At what pressure does the lattice parameter a of Mo3Ge (Pm-3n) reach 4.9127 Å, to within 0.0020 Å? We answer this with calculations using r2SCAN in VASP. We can carry out runs at 0, 1.5, 3, 4.5 and 6 GPa and at no other settings.

Our first calculation is made at 0 GPa. It gives 4.9405 Å. So far the value is too high. Physics gives a clear hint here: pressure usually shortens the lattice parameters. Following that hint, we move to 3 GPa and obtain 4.9215 Å.

A straight line through the last two runs reaches the target at about 4.4 GPa. The nearest setting available is 4.5 GPa, which gives 4.9124 Å. The run at 4.5 GPa, with 4.9124 Å, meets the target, and we stop after three runs.